A search of crystals of space group P2/m that contain selenium for a chosen lattice parameter b

This entry searches 9 crystals of space group P2/m that contain selenium for one whose lattice parameter b is 3.951 Å to within 0.030 Å. Candidates are calculated one after another with PBEsol, using CP2K.

The candidates are listed below together with their known mean atomic mass.

```
candidate,mean atomic mass (u)
NbVMo2Se8,80.63
SnPbTeSe,133.12
AuBiSe4,120.31
TaNbSe5,95.53
Pb4TeSeSO,135.43
Ge2Sn4Te3Se3,103.32
Pb4TeSeS2,137.44
CsLuSeS,104.73
ZrCrAgSe4,81.00
```

Within crystals of space group P2/m that contain selenium, previous results suggest that a higher mean atomic mass usually comes with a larger lattice parameter b, so the mean atomic mass serves as a guide.

The crystal ZrCrAgSe4 comes first, and its lattice parameter b turns out to be 3.730 Å.

That is too low, so a crystal with a higher mean atomic mass is chosen next: TaNbSe5, whose mean atomic mass is 95.53 u. It gives 3.942 Å.

With this the result falls inside the tolerance, which identifies the crystal that was looked for.